This section shows how to search a set of 16 crystals that contain carbon for a density of 9.8 g/cm³, within 0.3 g/cm³. The density of each candidate is calculated in turn with PBEsol in the unnamed plane-wave code.

To guide the search we use the mean atomic mass, which is known for each candidate and shown in the following table.

```
candidate  structure  mean atomic mass (u)
ZrC        NiAs type                 51.62
TiTaNb2C4      I-4m2                 57.83
AlInFe6C2      Fm-3m                 50.09
TiAl2W3C2      P-6m2                 84.67
WSi3C4          P3m1                 39.52
Si8Ge2SnC         P1                 41.72
WMoC2          P-3m1                 75.95
LuNiC2          Amm2                 64.42
CaAsCN           R3m                 35.25
GeCO4             P2                 24.77
HfTa2SiC4       P3m1                 77.06
TaNbCN         P-6m2                 74.97
Nb2SnC      P6_3/mmc                 79.13
ReC2        P6_3/mmc                 70.08
Al2TeC           R3m                 48.39
TaMoCN          Pmm2                 75.73
```

Among crystals that contain carbon, a higher mean atomic mass has mostly gone together with a higher density in earlier results. This helps us decide which candidate to try next. The first candidate is ZrC, with a calculated density of 6.7 g/cm³. Because this is too low, the next run is for ReC2, a crystal with a higher mean atomic mass (70.08 u). It yields 12.3 g/cm³. From a straight line through the last two results we estimate a mean atomic mass of about 61.84 u. The best match among the remaining crystals is LuNiC2 (64.42 u), for which we find 9.6 g/cm³. Its value matches the target of 9.8 g/cm³ within the tolerance, so this crystal is the one we sought.